We look for the pressure at which GaSe (P6_3/mmc) has a lattice parameter c of 15.35 Å (to within 0.02 Å), using LDA in GPAW. Runs can be performed at 0, 0.5, 1 and 1.5 GPa, but not at any intermediate setting.

Our first run is at 0 GPa and gives 15.73 Å. Because pressure usually shortens the lattice parameters, a value that is too high points toward 0.5 GPa. That run gives 15.57 Å. The last two runs suggest, on a straight line, a setting of about 1.19 GPa. We use 1 GPa and get 15.45 Å. A straight line through the last two runs reaches the target at about 1.42 GPa. The nearest available setting, 1.5 GPa, gives 15.35 Å. This matches the target of 15.35 Å within the tolerance, so the search ends.